**Which strain along [1-100] under uniaxial stress gives BN (P6_3/mmc) the wanted volume per atom**

Runs with rev-vdW-DF2 in VASP determine at which strain along [1-100] under uniaxial stress the volume per atom of BN (P6_3/mmc) equals 8.755 Å³, within 0.009 Å³. For this question, the workflow performs runs at -2.4, -1.6, -0.8 and 0 % and at no intermediate setting.

We start at 0 % and obtain 8.931 Å³. The value so far is too high. Since stretching a crystal usually gives it more volume, the search moves to -1.6 %, which gives 8.812 Å³.

From a linear estimate on the last two points, the target lies at about -2.37 %. The run at the nearest setting, -2.4 %, gives 8.754 Å³. This lies within the tolerance of the target, so the search ends here.